Target: an ionisation energy of 8.5 eV ± 0.1 eV, among 9 single layers. Each ionisation energy is calculated individually with PBEsol in GPAW 26.7.0. For each candidate, the band gap is already known from previous calculations:

```
candidate,band gap (eV)
PbSb2Te4,0.722
CuI,2.067
SrBiTe2F,0.821
CdF2,3.819
NiI2,0.149
TiO2,2.629
BiSb3Te4SeS,0.635
CdGeBr2Cl4,2.207
TaSeSI2,1.327
```

The choice of candidate follows a trend seen in earlier results for single layers: a larger band gap mostly comes with a higher ionisation energy. For BiSb3Te4SeS, the first candidate, the calculated ionisation energy is 5.0 eV. Since the value is too low, we choose TiO2, whose band gap is larger at 2.629 eV. The result is 8.5 eV. This crystal meets the target of 8.5 eV within tolerance, so the search stops.